### Among crystals of space group P-4m2, a crystal with a given bulk modulus

One at a time, 11 crystals of space group P-4m2 are calculated with MACE-MPA-0 in MACE 0.3.16 until one shows a bulk modulus of 95.87 GPa, within 7.00 GPa.

The volume per atom of each candidate is known from earlier calculations and is listed below.

```
candidate    volume per atom (Å³)
LiGa3As2Se2                 23.81
In2Au2SnSb                  25.83
Pt2NCl                      15.98
Si3Ge4Pb                    23.87
MgHgO2                      15.01
AlInBi2                     36.19
CrFeNi3Pt3                  13.29
In2PN                       20.46
Mg2ZnCdO4                   13.29
CrMo5Si2                    14.54
CdSnAs2                     29.59
```

Among crystals of space group P-4m2, a larger volume per atom has mostly gone with a lower bulk modulus in earlier results, and this guides the search.

1. The first candidate is CrMo5Si2, and its bulk modulus comes out as 268.69 GPa.
2. Next, because the value is too high, comes CdSnAs2, whose volume per atom of 29.59 Å³ is larger. Its result is 46.30 GPa.
3. Taking a straight line through the last two results, a volume per atom of about 26.24 Å³ should meet the target. This makes In2Au2SnSb, at 25.83 Å³, the next choice, and it gives 60.16 GPa.
4. Linear estimation from the last two results suggests a volume per atom of about 16.14 Å³. Nearest among those left is Pt2NCl, with 15.98 Å³, which gives 97.21 GPa.

Since this is within the tolerance of the target value, this crystal is the one that was looked for, found after four runs.